**Finding a match for a specified minimum direct gap among crystals of four elements**

The goal was to identify which of 13 crystals of four elements has a minimum direct gap of 4.32 eV to within 0.10 eV. For this purpose, the minimum direct gap was calculated with r2SCAN+rVV10 in the unnamed code, one candidate after another. Prior to these calculations, the crystal structures were relaxed with PBEsol. The table below gives the known mean atomic mass for every candidate.

| candidate | mean atomic mass (u) |
|---|---|
| Zr2TiSn3O9 (Amm2) | 49 |
| MgTiGeO5 (Amm2) | 28 |
| BaHfAl2O6 (P4/mmm) | 47 |
| MgZnSeS (R3m) | 50 |
| ZnCd2HgS4 (Cm) | 77 |
| SiGeN2O (P2_1) | 29 |
| TaNbAl2O8 (Cm) | 38 |
| TaAl2SbO8 (Cm) | 40 |
| NaLiAl2Se4 (C222_1) | 50 |
| BaSc2HfO6 (P4/mmm) | 50 |
| HfSi4CN8 (Pm) | 30 |
| Na2Cu2TeO6 (C2/m) | 36 |
| ZnHgPb2S4 (Cm) | 101 |

Since earlier results for crystals of four elements show that a smaller minimum direct gap is mostly found where the mean atomic mass is higher, the search was directed accordingly.

The initial calculation, for NaLiAl2Se4, gives 3.18 eV.

As the value lies below the target, the search continued with SiGeN2O, which has a lower mean atomic mass of 29 u and gives 4.35 eV.

Its value matches the target of 4.32 eV within the tolerance, so this is the crystal that was sought.